This section searches 10 films with (010) faces that contain oxygen for one with an ionisation energy of 7.82 eV within 0.10 eV. Each candidate's ionisation energy is calculated in turn with PBEsol, using VASP.

The candidates and their band gap, as obtained in earlier calculations, are tabulated below.

| candidate | crystal structure | film | band gap (eV) |
|---|---|---|---|
| SiGeO4(010) | Pc | 5.1 Å | 4.2 |
| HfSiO4(010) | Cmmm | 16.3 Å | 1.4 |
| Mg4CdO5(010) | Immm | 6.5 Å | 2.2 |
| ZrGeO4(010) | P2_1/c | 9.3 Å | 2.9 |
| TiO2(010) | Pnma | 5.6 Å | 3.5 |
| K2SeCl2O5(010) | – | 11 Å, Se at the surface | 2.3 |
| ZrO2(010) | P2_1/c | 7.8 Å | 2.1 |
| Sc2TiSiO7(010) | Cm | 4.3 Å | 3.2 |
| Si2N2O(010) | Cmc2_1 | 8.3 Å | 3.0 |
| SnSiO4(010) | Pc | 5.3 Å | 2.7 |

Among films with (010) faces that contain oxygen, a larger band gap has mostly gone with a higher ionisation energy in earlier results. This trend is used to choose which candidate to try. Starting with Si2N2O(010) gives an ionisation energy of 6.58 eV. This is too low, so a crystal with a larger band gap comes next: Sc2TiSiO7(010), whose band gap is 3.2 eV. It gives 5.34 eV. With Sc2TiSiO7(010) the value drifted away from the target instead of approaching it. This indicates that the band gap is not the whole story, and the search continues. Since the result is below the target, SiGeO4(010) is chosen next for its larger band gap of 4.2 eV. Its result is 8.28 eV. Since the result is above the target, TiO2(010) is chosen next for its smaller band gap of 3.5 eV. Its result is 7.86 eV. This meets the target of 7.82 eV to within tolerance, and the search among the crystals ends.